Among 12 oxygen interstitials, the one sought has a defect formation energy of -4.0 eV, allowing 0.2 eV. Its defect formation energy is obtained candidate by candidate with MACE-MPA-0 in MACE. The table lists the maximum shift of a host atom for each candidate, known from earlier calculations.

```
candidate,crystal structure,defect,max. shift of a host atom (Å)
Ru3PbO8,Cmmm,"O interstitial, cell of 25 atoms",0.719
IrSnO4,I4_1md,"O interstitial, cell of 25 atoms",0.751
MgZnO2,R3m,"O interstitial, cell of 29 atoms",0.706
Hf2Pd,antifluorite,"O interstitial, cell of 25 atoms",0.156
Al,fcc,"O interstitial, cell of 28 atoms",0.130
ZrHf3O8,I-42m,"O interstitial, cell of 25 atoms",0.548
Ca3LaSi8,P-4m2,"O interstitial, cell of 25 atoms",0.311
Sc3AlN4,Pm-3m,"O interstitial, cell of 33 atoms",0.557
LaYSc2O6,R3,"O interstitial, cell of 31 atoms",0.285
ZnIn2Se4,I-4,"O interstitial, −1% biaxial strain in the (001) plane, cell of 36 atoms",0.592
BaSnO3,cubic perovskite,"O interstitial, cell of 41 atoms",0.628
HfB2,P6/mmm,"O interstitial, cell of 25 atoms",0.140
```

For oxygen interstitials, earlier results show that the defect formation energy is mostly higher where the maximum shift of a host atom is larger. This rule guides which candidate comes next.

1. The first candidate is the O interstitial in HfB2, with a defect formation energy of 0.6 eV.
2. Since the result exceeds the target, the O interstitial in Al follows, its maximum shift of a host atom being smaller at 0.130 Å. The result is -4.0 eV.

Here the crystal that was looked for is found, and no further candidates are needed.